## Locating a wanted work function among films that contain nickel

Among 8 films that contain nickel, the aim is to find a crystal with a work function of 4.9 eV, within 0.1 eV. The calculations use PBE in CP2K and treat one candidate at a time.

Earlier calculations give the following mean nearest-neighbour distance for each of the candidates.

```
candidate	crystal structure	film	mean nearest-neighbour distance (Å)
In2Ni2AuSb2(001)	–	10 Å, Au at the surface	2.6467
Co2Ni3Pd5Ge10(100)	–	9 Å, Co at the surface	2.4053
NiGe(001)	–	9 Å, Ge at the surface	2.3679
NiSi2(0001)	CdI2 type	15.9 Å	2.3901
NiPtW(010)	Imm2	3.8 Å	2.5575
CoNiSiGe(001)	–	9 Å, Co at the surface	2.3359
NiSi(001)	Pmmn	9.4 Å	2.2986
NiPdSiGe(010)	Pmc2_1	11.9 Å	2.3839
```

Earlier results for films that contain nickel show that those with a larger mean nearest-neighbour distance mostly have a larger work function. This guides the choice of the next candidate.

The search starts with NiSi(001), which gives a work function of 4.1 eV. This is below the target, and NiPtW(010) is chosen next for its larger mean nearest-neighbour distance of 2.5575 Å. It yields 5.1 eV. The result is too high. Turning to a smaller mean nearest-neighbour distance, the next candidate is Co2Ni3Pd5Ge10(100) (2.4053 Å), which gives 4.3 eV. The search stops without a match. Based on the values obtained so far, a suitable crystal would need a mean nearest-neighbour distance from 2.4053 Å to 2.5575 Å, and no remaining candidate has one in that range. Of the crystals computed, NiPtW(010) came nearest, with 5.1 eV.